Among 8 crystals that contain tin, one with an effective electron mass of 0.469 mₑ, within 0.010 mₑ, is to be found. Candidates are calculated one at a time with RPBE in SIESTA 5.4.2. The crystal structures had been relaxed with a different method, PBEsol, before these calculations. The candidates and their band gap, taken from earlier calculations:

| candidate | structure | band gap (eV) |
|---|---|---|
| Ba2TiSnO6 | Fm-3m | 2.93 |
| Ca2HfSnO6 | Pmm2 | 3.35 |
| MgSnO3 | R-3 | 2.88 |
| SnSiO4 | C222_1 | 3.14 |
| CdSnO3 | R32 | 0.58 |
| Mg3ZnSi2Sn2O12 | R3 | 3.28 |
| ZrHf2SnO8 | Pmm2 | 2.64 |
| CdSnO3 | R-3 | 1.27 |

Earlier results for crystals that contain tin show that those with a larger band gap mostly have a larger effective electron mass. This was used to guide the choice. First candidate: SnSiO4. Result: 0.589 mₑ. To bring the result down, ZrHf2SnO8 is calculated next, with a smaller band gap of 2.64 eV. It gives 0.461 mₑ. The crystal sought has been found.